## Search for a specified band gap among crystals of three elements

Which of 14 crystals of three elements has a band gap of 1.04 eV, to within 0.20 eV? To answer this, the band gap is calculated for individual candidates in turn, using PBE+D3(BJ) in Quantum ESPRESSO. Structural relaxation was carried out in advance with PBEsol, not with the method used for the values reported here.

For all candidates, the mean atomic mass is available in advance, as given in the following table.

| candidate | structure | mean atomic mass (u) |
|---|---|---|
| Si3Ge3N8 | R3 | 30 |
| GaInSb2 | I-42d | 107 |
| Ga2InP3 | P3m1 | 58 |
| MgAl2O4 | spinel | 20 |
| SnPI | Cm | 92 |
| CdSnO3 | R32 | 56 |
| In4Sb3N | P-4m2 | 105 |
| Mg4InSb | R-3m | 56 |
| LaSbTe | P4/nmm | 129 |
| K2SnBr6 | Fm-3m | 75 |
| Cu2SeS | P3m1 | 60 |
| CdHgS2 | R3m | 94 |
| Ag3Au3Sb2 | R3m | 145 |
| CsPb2Cl5 | I4/mcm | 91 |

The selection relies on a trend seen in earlier results for crystals of three elements: those with a higher mean atomic mass mostly have a smaller band gap. The search begins with SnPI. Its band gap is calculated as 0.46 eV. With the result too low, a candidate with a lower mean atomic mass is selected, namely K2SnBr6 at 75 u. It yields 1.11 eV. This crystal meets the target of 1.04 eV within the tolerance and is the one sought.